To find which of 9 crystals that contain oxygen came to a minimum direct gap of 2.063 eV, within 0.200 eV, candidates were calculated singly in GPAW with PBEsol. The calculations used structures previously relaxed with r2SCAN.

Each candidate's mean atomic mass had been known before the search and is given here.

```
candidate	mean atomic mass (u)
LaLuO3 (P2_1/m)	72.38
Ta3VO10 (Pm)	53.84
TaNO (P2_1/c)	70.32
AlGaO3 (R3c)	28.94
Ba2YNbO6 (Fm-3m)	55.25
NaLaHfTiO6 (F-43m)	48.43
MgSiO3 (R3c)	20.08
SiO2 (Fd-3m)	20.03
Mg3Zn2CdO6 (Pm)	34.34
```

Earlier results for crystals that contain oxygen showed that those with a higher mean atomic mass mostly had a smaller minimum direct gap, and this guided the choice of candidates.

The search began with SiO2, which gave 6.618 eV.

To bring the value down, TaNO was calculated next, its mean atomic mass being 70.32 u and thus higher. The result was 2.099 eV.

This crystal matched the target of 2.063 eV, and the search was ended after two runs.